This section locates the pressure at which the calculated density of GaCuO2 (I4mm) equals 5.93 g/cm³, within 0.06 g/cm³. All runs use PBE+D3(BJ) in the unnamed code. The accessible settings are restricted to 0, 4, 8, 12 and 16 GPa.

Starting from 0 GPa, the calculation gives 5.27 g/cm³.

8 GPa is chosen next because the value is too low and pressure raises the density. This run gives 5.94 g/cm³.

The search is complete after two runs, since this value matches the target within the tolerance.